This search asks which of 11 films that contain silicon reaches a work function of 3.7 eV, within 0.1 eV. We use r2SCAN in the unnamed code and calculate one candidate at a time.

We begin with what earlier calculations tell us: the mean nearest-neighbour distance of every candidate, shown in the table below.

```
candidate           crystal structure                     film  mean nearest-neighbour distance (Å)
MgSi(010)                         P-1                   11.5 Å                                 2.56
NiSi(001)                           –  14 Å, Ni at the surface                                 2.26
Ni3Si(311)                 Cu3Au type                    6.3 Å                                 2.26
Zr3Ti3SiGe2(10-10)              P-62m                   12.1 Å                                 2.66
TaW2Si6(100)                     C2/m                   15.8 Å                                 2.58
CoNiSi3Ge(11-20)                    –   8 Å, Co at the surface                                 2.32
ZrTiSi2Ge2(100)                    C2                   10.9 Å                                 2.57
LaSi(010)                        Pnma                    7.9 Å                                 2.76
Si3Ge4C(11-20)                    R3m                    9.4 Å                                 2.21
CaSiGe(11-20)                     R3m                    5.9 Å                                 2.61
TiTa2Si2(100)                  P4/mbm                    9.9 Å                                 2.51
```

To choose among the candidates, we relied on a trend seen in earlier results for films that contain silicon: a larger mean nearest-neighbour distance mostly goes with a smaller work function.

Our first choice is Si3Ge4C(11-20), with a calculated work function of 4.8 eV.

We need to bring the value down, so the next crystal should have a larger mean nearest-neighbour distance. We pick TiTa2Si2(100) (2.51 Å) and get 4.3 eV.

Since we are above the target, we look for a larger mean nearest-neighbour distance. For Zr3Ti3SiGe2(10-10) it is 2.66 Å, and the result is 3.5 eV.

From a linear estimate based on the last two results, a mean nearest-neighbour distance of about 2.62 Å should reach the target. The best match left is CaSiGe(11-20), at 2.61 Å, which gives 3.6 eV.

This crystal is therefore the one we set out to find, with 3.7 eV as the target, and no further candidates needed checking.